## Identifying a crystal with a prescribed effective hole mass among crystals of space group I-4m2

The goal was to identify which of 11 crystals of space group I-4m2 has an effective hole mass of 0.34 mₑ to within 0.03 mₑ. For this purpose, the effective hole mass was calculated with GLLB-SC in GPAW, one candidate after another. All calculations were performed on structures that had previously been relaxed with PBEsol. For each candidate, the minimum direct gap obtained in earlier calculations is given in the table below.

| candidate | minimum direct gap (eV) |
|---|---|
| MgZn2SeS2 | 3.6 |
| Zn2HgS3 | 2.0 |
| Al2GaSb3 | 1.3 |
| Zn2CdS3 | 3.1 |
| Ga2InP3 | 2.2 |
| MgScSe2I | 3.8 |
| Mg3Te2Se | 4.2 |
| Zn3Te2S | 1.9 |
| Al2Ga5InN8 | 3.0 |
| AlB2N3 | 5.8 |
| BaLiGaP2 | 1.5 |

The choice of candidates was guided by earlier results for crystals of space group I-4m2, in which a larger minimum direct gap mostly goes together with a larger effective hole mass. The first candidate, MgScSe2I, gives an effective hole mass of 1.43 mₑ. As the value lies above the target, the search continued with Al2GaSb3, which has a smaller minimum direct gap of 1.3 eV and gives 0.16 mₑ. This is below the target, so we turned to a crystal with a larger minimum direct gap, namely Zn2HgS3 (2.0 eV), which gives 0.34 mₑ. With agreement within the tolerance, this crystal is the one sought, found after three runs.